The minimum direct gap of 13 crystals of four elements is not yet known. One with 1.051 eV, within 0.100 eV, is wanted. They are calculated one at a time with SCAN in GPAW.

For each candidate, the formation energy is already known from earlier calculations. The values follow.

| candidate | structure | formation energy (eV/atom) |
|---|---|---|
| Al3BSb2As2 | Pmm2 | −0.0932 |
| CsKNiF6 | F-43m | −2.4853 |
| MgPb2SeS2 | I4/mmm | −0.8741 |
| Al2Ga2SbAs3 | P-4m2 | −0.3704 |
| CsKPtF6 | F-43m | −2.3784 |
| MgZrTlIr | F-43m | −0.4192 |
| CaCdAsCl | P-6m2 | −1.2474 |
| KSr2AsBr2 | P-6m2 | −1.8290 |
| CsKPdF6 | F-43m | −2.3136 |
| AlGa2AsP2 | P3m1 | −0.5028 |
| KSr2AsI2 | P-6m2 | −1.6467 |
| Al2GaInSb4 | Cm | −0.1928 |
| AlGa5As4P2 | Pmm2 | −0.4332 |

In crystals of four elements, formation energy and minimum direct gap mostly move in opposite directions, according to earlier results. So a higher formation energy points to a smaller minimum direct gap. This guides the choice.

The search starts with Al3BSb2As2, whose minimum direct gap is 0.261 eV. The result is below the target, so a crystal with a lower formation energy comes next. This is MgPb2SeS2, with −0.8741 eV/atom. Its result is 1.471 eV. A linear estimate from the last two results gives a formation energy of about −0.6030 eV/atom. The nearest remaining candidate is AlGa2AsP2, with −0.5028 eV/atom. Its result is 1.874 eV. The result for AlGa2AsP2 moved away from the target, against the rule of thumb. So the formation energy is not all that counts. The search goes on. Since the value is too high, the next candidate has a higher formation energy: Al2GaInSb4 with −0.1928 eV/atom, giving 0.549 eV. Joining the last two results with a straight line gives a target formation energy of about −0.3102 eV/atom. Next is Al2Ga2SbAs3, the closest left at −0.3704 eV/atom. It gives 1.051 eV. This is the crystal that was sought. The search ends.